# Finding the thickness of a film with (001) faces that gives CaS (rock salt) the wanted band gap

We want the thickness of a film with (001) faces that brings the band gap of CaS (rock salt) to 2.561 eV, allowing 0.020 eV either way. Calculations with PBEsol in VASP settle this. The settings we can compute are limited to 5.6, 8.5, 11.3 and 14.1 Å.

The first run, at 11.3 Å, gives 2.301 eV. We are below the target but do not yet know which way to go, so we also run at 14.1 Å. That gives 2.258 eV.

That moved away from the target. The next run is at 8.5 Å, on the other side, and gives 2.361 eV. The last step went the right way but not far enough, so we go further, to 5.6 Å. That gives 2.563 eV. This is close enough to the target of 2.561 eV, and the search ends after four runs.